## Finding the biaxial strain in the (111) plane that gives FeSi (P2_13) the wanted density

I am searching for the biaxial strain in the (111) plane that brings the density of FeSi (P2_13) to 6.538 g/cm³, within 0.020 g/cm³. Each run is an r2SCAN+rVV10 calculation in VASP 6.6.1. My runs have to be done at one of -2, -1, 0, +1 and +2 %.

Starting at +1 %, I get 6.455 g/cm³.

So far the result is too low. I know that stretching a crystal usually lowers its density, so the next setting to try was −1 %. It gave 6.649 g/cm³.

The linear estimate from the last two runs is about +0.1 %. I used 0 %, the closest setting, and got 6.552 g/cm³.

Done. 0 % gives 6.552 g/cm³, close enough to 6.538 g/cm³.